Target: a minimum direct gap of 3.0 eV (within 0.1 eV) among 12 crystals of space group Cm. Candidates are calculated one at a time with r2SCAN using VASP.

For each candidate, the volume per atom is known from earlier calculations:

\begin{tabular}{lr}
\hline
candidate & volume per atom (Å³) \\
\hline
AlGa5N6 & 11.26 \\
AlIn6As5P2 & 26.79 \\
Cs4As3Cl3 & 42.22 \\
MgGe2SnN4 & 13.44 \\
Zn4Hg4Se3S5 & 23.85 \\
Hf2Ti2SeS7 & 21.76 \\
CaMgMo2N6 & 13.99 \\
MgTiO3 & 9.83 \\
ScAl2B5As8 & 17.23 \\
Al5InN6 & 11.17 \\
CdGe2SnN4 & 13.64 \\
Al3In2BN6 & 11.09 \\
\hline
\end{tabular}

Within crystals of space group Cm, earlier data link a larger volume per atom with a smaller minimum direct gap in most cases. This guides the choice, and the rule is not applied beyond crystals of space group Cm. Zn4Hg4Se3S5 comes first and gives 0.7 eV. This is too low, so a crystal with a smaller volume per atom is next: Al3In2BN6, with 11.09 Å³. It gives 2.0 eV. The next candidate, MgTiO3, has a smaller volume per atom of 9.83 Å³ and gives 3.0 eV. With this result the crystal meets the target of 3.0 eV, after three runs in all.